We want to find the biaxial strain in the (001) plane at which FeCo (CsCl type) has a density of 8.71 g/cm³, give or take 0.01 g/cm³. To get there, we run PBEsol in GPAW. We can only run it at -3, -2, -1 and 0 %, so those are the settings to pick from.

First try: 0 %, which gives 8.58 g/cm³. The value so far is too low, and we know that stretching a crystal usually lowers its density. That points us to -2 %, which gives 8.71 g/cm³. That's within the tolerance of the target, so we can stop here.